We want to find the share of Se replaced by S at which GeSnSe4 (P2/m) has a mean nearest-neighbour distance of 2.48 Å, give or take 0.01 Å. To find it, we run PBE+D3(BJ) in GPAW. We can only run the calculation at a fixed set of settings, namely 0, 25, 50, 75 and 100 %.

So first we try 25 %. That gives 2.55 Å. We're above the target, and from one run we can't see which way to go. The next run, at 50 %, gives 2.52 Å. A linear estimate from the last two points puts the target near 83 %. So we go to 75 %, the closest available setting, and get 2.49 Å. Since this is within the tolerance of the target value, there is no need for another run.